Calculations with GFN1-xTB, performed in tblite, are used to determine the biaxial strain in the (010) plane at which the minimum direct gap of WMoSe3S (Pmn2_1) equals 0.848 eV to within 0.010 eV. Structural relaxation was carried out beforehand with a different method, PBE+D3(BJ). Calculations are available only at the following settings: -1, -0.5, 0, +0.5 and +1 %.

At 0 %, the initial calculation yields 0.908 eV. The value is too high. Since one run alone does not indicate the direction, a further calculation is performed at −0.5 %. It yields 0.967 eV. Drawing a straight line through the two most recent points, one expects the target at roughly +0.51 %. The run at +0.5 %, the nearest available setting, gives 0.853 eV. This agrees with the target of 0.848 eV within the tolerance, and the search ends after three runs.